### Identifying a crystal with a given electron affinity among films that contain phosphorus

The task is to find, among 11 films that contain phosphorus, a crystal whose electron affinity is 3.726 eV, within 0.040 eV. Each candidate is calculated in turn with r2SCAN as implemented in GPAW 26.7.0. The band gap of each candidate is known from earlier calculations and is listed in the following table.

| candidate | crystal structure | film | band gap (eV) |
|---|---|---|---|
| Al6SbAs3P2(010) | Cm | 12.1 Å | 1.8 |
| ZnSiP2(110) | I-42d | 7.6 Å | 1.2 |
| ZnSiAsP(010) | Cc | 3.9 Å | 1.5 |
| In3As2P(100) | I-4m2 | 4.3 Å | 1.8 |
| AlInAsP(100) | Pmn2_1 | 10.2 Å | 1.4 |
| B6P(0001) | R-3m | 7.9 Å | 1.5 |
| Al3SbPN(010) | Cm | 7.3 Å | 1.4 |
| GaP(0001) | R-3m | 6.4 Å | 2.2 |
| CdSnP2(110) | I-42d | 8.3 Å | 1.1 |
| AlGeP(11-20) | P3m1 | 7.8 Å | 0.7 |
| AlIn2P2N(11-20) | P3m1 | 7.7 Å | 1.2 |

Among films that contain phosphorus, a larger band gap has mostly gone together with a smaller electron affinity in earlier results, and the choice of candidates is guided by this.

A first calculation for ZnSiAsP(010) yields 4.316 eV. Because this is too high, the search moves to Al6SbAs3P2(010), a crystal with a larger band gap of 1.8 eV. Its result is 3.727 eV. This crystal is therefore the one that was sought, and the search ends after two runs.